To find the thickness of a film with (111) faces that brings the ionisation energy of K2S (antifluorite) to 3.161 eV within 0.002 eV, runs with TPSS in VASP 6.6.1 are made at several settings. Prior to the calculations, r2SCAN was used to relax the crystal structures. Runs could be performed at 4.2, 8.5, 12.7 and 17 Å and at no other settings.

Starting at 12.7 Å, the value obtained is 3.166 eV.

A second run at 4.2 Å is needed, because the value is too high and one run does not reveal which way to move. It gives 3.074 eV.

Next comes 8.5 Å, between 4.2 Å and 12.7 Å, whose results enclose the target. It gives 3.160 eV.

Since this is within the tolerance of the target value, the search was complete after three runs.